To find which of 12 crystals of space group P3m1 reached an elastic constant C44 of 14.15 GPa, within 1.00 GPa, candidates were calculated singly with PBEsol in VASP 6.6.1. Earlier calculations had already given the volume per atom of each candidate, as listed below.

```
candidate    volume per atom (Å³)
Al3PN2                       13.2
Cd2HgS3                      25.0
ZnSnAsP                      23.6
CaAlSiH                      16.8
MgSnPbS3                     22.4
Ga4SbAs2P                    23.4
YAgSe2                       25.3
Al2InP2N                     18.5
Al2GaNi2                     13.4
CaGaGeH                      17.0
BeCd5Te4Se2                  30.1
In3AsP2                      26.3
```

For crystals of space group P3m1, earlier results suggested that a larger volume per atom usually meant a lower elastic constant C44, so the search followed that lead.

First came YAgSe2, and its elastic constant C44 turned out to be 8.39 GPa. With the result too low, the next pick was ZnSnAsP, whose volume per atom was smaller at 23.6 Å³. It gave 21.49 GPa. The last two points, on a straight line, placed the target at a volume per atom of about 24.6 Å³. Among those left, Cd2HgS3 with 25.0 Å³ came closest. Its result was 14.71 GPa. The match was close enough to 14.15 GPa, and the search among the crystals ended with this one.